We want to find the biaxial strain in the (0001) plane at which TiNbCrN3 (P3m1) has a density of 6.669 g/cm³, to within 0.010 g/cm³, using PET-OMat-S in UPET. Because runs can only be done at -3, -2, -1 and 0 %, the question has to be settled at one of these settings.

Starting from 0 %, the result is 6.642 g/cm³. Our current value is too low. Physics points the way here: stretching a crystal usually lowers its density. Following that, we moved to -2 % and obtained 6.766 g/cm³.

Because the runs at -2 % and 0 % lie on either side of the target, we run at -1 % next and obtain 6.707 g/cm³. The target of 6.669 g/cm³ lies between the results for -1 % and 0 %, two neighbouring settings, and neither is close enough to count. The search therefore ends with 0 % as the closest setting, at 6.642 g/cm³. Linear interpolation between the two results suggests the target would be reached at about -0.4 %.